Selection by transverse speed of sound among crystals that contain antimony

Target for this search: a transverse speed of sound of 2.111 km/s, within 0.040 km/s, among 9 crystals that contain antimony. The candidates are calculated one by one with MACE-MPA-0+D3(BJ) in MACE.

The candidates and their known values of the mean atomic mass are listed below.

<table>
<tr><th>candidate</th><th>structure</th><th>mean atomic mass (u)</th></tr>
<tr><td>Y2BiSb3Br2O8</td><td>I4mm</td><td>64.99</td></tr>
<tr><td>GeSb2O5</td><td>Cmc2_1</td><td>49.52</td></tr>
<tr><td>In3SbAs2</td><td>Cmc2_1</td><td>102.68</td></tr>
<tr><td>Y2TaSbO8</td><td>P2</td><td>50.71</td></tr>
<tr><td>AlSb</td><td>zinc blende</td><td>74.37</td></tr>
<tr><td>B6Sb5N</td><td>P31m</td><td>57.31</td></tr>
<tr><td>In2SbP</td><td>P-4m2</td><td>95.59</td></tr>
<tr><td>KSbS2</td><td>R-3m</td><td>56.24</td></tr>
<tr><td>Al6Sb5P</td><td>Cm</td><td>66.81</td></tr>
</table>

The choice is guided by a trend seen in earlier results for crystals that contain antimony: where the mean atomic mass is higher, the transverse speed of sound is mostly lower.

For Y2TaSbO8, the first candidate, the calculation gave 3.143 km/s. The result exceeds the target. The next candidate is therefore In3SbAs2, whose mean atomic mass is higher at 102.68 u. Its result was 1.849 km/s. The straight line through the two latest results met the target at a mean atomic mass of about 92.16 u, and In2SbP, at 95.59 u, was the nearest candidate left. It gave 1.870 km/s. The result falls short of the target. The next candidate is therefore AlSb, whose mean atomic mass is lower at 74.37 u. Its result was 2.441 km/s. The search ends here without a match. On the results so far and the rule that guided the search, the wanted crystal should have a mean atomic mass between 74.37 u and 95.59 u, yet none of the untried candidates falls in that range. The closest result was that of In2SbP, at 1.870 km/s.